Searching crystals that contain antimony for a target bulk modulus

Which of 11 crystals that contain antimony has a bulk modulus of 49.67 GPa, within 0.70 GPa? Each candidate is calculated in turn. The calculations use PET-MAD-S 1.6 in UPET 0.3.1. The table below shows the volume per atom for each candidate. These values come from earlier calculations.

| candidate | structure | volume per atom (Å³) |
|---|---|---|
| InSb | zinc blende | 34.976 |
| AlGa3In2Sb6 | Pmm2 | 30.977 |
| AlGa4In2AuSb8 | Cm | 30.485 |
| Ga2InSbAsP | Pmn2_1 | 25.449 |
| Sn3Sb5 | P4mm | 30.591 |
| In3SbAsN | Cm | 25.191 |
| Al3In2Sb2As3 | Cm | 27.627 |
| In4SbAsP2 | Cm | 28.519 |
| InAuSb2 | P3m1 | 31.837 |
| La3Pt3Sb4 | I-43d | 25.165 |
| In5Sb4As | I-4m2 | 33.560 |

Earlier results for crystals that contain antimony show a trend. Those with a larger volume per atom mostly have a lower bulk modulus. This guides the choice. The rule applies only to crystals that contain antimony. First candidate: In3SbAsN. The calculation gives 62.47 GPa. The result is too high. Next comes AlGa4In2AuSb8, with a larger volume per atom of 30.485 Å³. Its value is 49.78 GPa. It matches the target of 49.67 GPa. The search stops after two runs.